Search over pressure for a given volume per atom of C (R-3m)

The question is which pressure brings the volume per atom of C (R-3m) to 8.602 Å³, with a tolerance of 0.020 Å³. It is answered with optB88-vdW calculations in SIESTA 5.4.2. No runs can be made at settings other than 0, 1, 2, 3 and 4 GPa.

A first run at 0 GPa yields 8.874 Å³. So far the result is too high. It is known that pressure lowers the volume per atom. This points to 1 GPa as the next setting, and it gives 8.783 Å³. A straight line through the last two runs reaches the target at about 3.0 GPa. The nearest available setting is 3 GPa, which gives 8.598 Å³. This run is within the tolerance. No further settings are tried.